For BaSrZrHfO6 (Pmmm), we look for the pressure that brings the lattice parameter c to 5.88 Å, within 0.01 Å. The runs are done with SevenNet-l3i5+D3(BJ) in SevenNet 0.13.0. Runs can only be done at 0, 2.5, 5, 7.5 and 10 GPa. Nothing in between is available.

At 0 GPa, the first calculation yields 5.91 Å.

The value so far is too high. Since pressure usually shortens the lattice parameters, the next run moves to 5 GPa, which gives 5.85 Å.

Joining the last two results by a straight line gives about 2.5 GPa for the target. At 2.5 GPa, the nearest setting, the result is 5.88 Å.

The target of 5.88 Å is met within the tolerance, and the search finishes after three runs.